**Which of the crystals of three elements meets the transverse speed of sound requirement**

This memo describes a search among 9 crystals of three elements for a crystal whose transverse speed of sound is 3.988 km/s, within 0.080 km/s. Each candidate is calculated in turn with LDA in Quantum ESPRESSO. Previous calculations provide the volume per atom for all candidates, summarised here.

```
candidate	structure	volume per atom (Å³)
GaInO3	R3c	10.7
Ta2PtW	P4/mmm	16.1
Zr2CN	P4/mmm	12.0
ZrCO4	I4_1/amd	9.1
Nb6IrSn	Pm-3	17.0
BaTiS3	R3m	21.1
Ba3MgO4	Pm-3m	18.5
BaZrO3	cubic perovskite	14.3
Al2PN	R-3m	11.6
```

In earlier results for crystals of three elements, the volume per atom and the transverse speed of sound mostly move in opposite directions, so that a larger volume per atom tends to mean a lower transverse speed of sound. The candidates are picked with this in mind.

The first candidate is ZrCO4, and its transverse speed of sound comes out at 4.864 km/s. That is too high. A candidate with a larger volume per atom is needed, so Zr2CN (12.0 Å³) comes next and gives 5.128 km/s. With Zr2CN, the value moved away from the target despite the rule of thumb, so the volume per atom is not the whole story. The search carries on from here. Since the value is too high, the next choice is Ta2PtW, with a larger volume per atom of 16.1 Å³. The result is 2.149 km/s. A straight line through the last two results puts the target at a volume per atom of about 13.6 Å³. Of the candidates left, BaZrO3 comes nearest, at 14.3 Å³, and it gives 4.026 km/s. This crystal meets the requirement, and the search ends here.